This study identifies, by calculation, the strain along [11-20] under uniaxial stress required for the uniaxial stress of CoMoSi (P-62m) to equal −1.76 GPa within 0.40 GPa. All runs use PET-MAD-S 1.6 as implemented in UPET 0.3.1. No settings other than -1.5, -0.75, +0.75 and +1.5 % were included in the calculations.

A first run is performed at +1.5 % and gives 3.91 GPa. The result to date is too high. It is established that more stretching needs more tensile stress, so the search continues with +0.75 %, for which a value of 2.05 GPa is obtained. A linear estimate based on the last two runs places the target near −0.79 %. The closest setting available is −0.75 %, which yields −1.67 GPa. As this matches −1.76 GPa within the tolerance, the procedure is complete after three runs.